### Finding the right share of Sb replaced by P for a target lattice parameter b of InAlSb2 (R3m)

We want to find the share of Sb replaced by P at which InAlSb2 (R3m) has a lattice parameter b of 4.41 Å, to within 0.02 Å. The calculations use PET-OMat-S+D3(BJ) in UPET 0.3.1. In this set of calculations, runs are possible at 0, 16.7, 50, 83.3 and 100 % and nowhere in between.

Starting at 83.3 %, we obtain 4.09 Å.

Too low so far. A second run at 100 %, to learn the direction, gives 4.01 Å.

Drawing a straight line through the last two results, we expect the target at about 16 %. At 16.7 %, the nearest setting we can use, the result is 4.42 Å.

This is within the tolerance, and no further runs are needed.